Finding the biaxial strain in the (0001) plane that gives Cd3TeS2 (P3m1) a set volume per atom

LAMMPS calculations with Stillinger-Weber guide the search. The target is a volume per atom of 27.629 Å³ for Cd3TeS2 (P3m1), within 0.060 Å³. We vary the biaxial strain in the (0001) plane. We can run the calculation only at -3, -2, -1 and 0 %.

The first run, at -2 %, gives 26.828 Å³.

Physics points the way here: stretching a crystal usually gives it more volume. With the value too low, we pick -1 %. The result is 27.206 Å³.

We draw a straight line through the last two results. It hits the target near +0.1 %. We run at 0 %, the closest setting, and get 27.593 Å³.

That is close enough to 27.629 Å³, and we stop here after three runs.